### Searching crystals that contain boron for a target maximum zone-centre phonon frequency without LO shift

The question here is which of 13 crystals that contain boron has a maximum zone-centre phonon frequency without LO shift of 273 cm⁻¹, within 20 cm⁻¹. We calculate the maximum zone-centre phonon frequency without LO shift one candidate at a time, with PET-OMAD-S in UPET. For reference, the candidates and their mean nearest-neighbour distances from earlier calculations are:

| candidate | mean nearest-neighbour distance (Å) |
|---|---|
| Sc7BN8 (Cmmm) | 2.132 |
| HfTiB2 (R-3m) | 2.293 |
| AlIn2BAs4 (Cm) | 2.320 |
| Mo6BC3 (Amm2) | 2.250 |
| In2B3As4N (R3m) | 2.139 |
| Sc3Al2BN6 (P3m1) | 1.867 |
| InBSbN (R3m) | 1.881 |
| AlBAsN (R3m) | 1.789 |
| Ga7BP8 (Pm) | 2.227 |
| NaAgB2Se4 (I422) | 2.251 |
| In2BAsP2 (Imm2) | 2.188 |
| Ga2BSbAs2 (I-4m2) | 2.340 |
| GaInB2As4 (P4/mmm) | 2.471 |

The search draws on a trend seen in earlier results for crystals that contain boron: a larger mean nearest-neighbour distance mostly comes with a lower maximum zone-centre phonon frequency without LO shift.

To begin, we calculate NaAgB2Se4 and obtain 676 cm⁻¹. The result is above the target. Next is GaInB2As4, whose mean nearest-neighbour distance is larger at 2.471 Å, and it comes out at 283 cm⁻¹. The result lies within the tolerance, which makes this crystal the answer.